Finding the biaxial strain in the (100) plane at which HfTi2NbSi4 (Pmmm) reaches a target volume per atom

The goal is to find the biaxial strain in the (100) plane that brings the volume per atom of HfTi2NbSi4 (Pmmm) to 15.806 Å³, with a tolerance of 0.020 Å³. Each run is a MACE-MPA-0 calculation in MACE 0.3.16. You can only run the calculation at the following settings: -0.75, 0, +0.75 and +1.5 %.

At 0 %, the first calculation gives 15.701 Å³. At this point the result is too low, and stretching a crystal usually gives it more volume. The search therefore continues with +1.5 %, which yields 15.917 Å³.

The linear estimate from the last two runs is about +0.73 %. Of the available settings, +0.75 % is nearest. It gives 15.813 Å³. That is close enough to the target of 15.806 Å³, and we stop after three runs.

To keep track, every run mentioned above is listed here in the order in which it was made.

```
strain (%)  volume per atom (Å³)
0                         15.701
1.5                       15.917
0.75                      15.813
```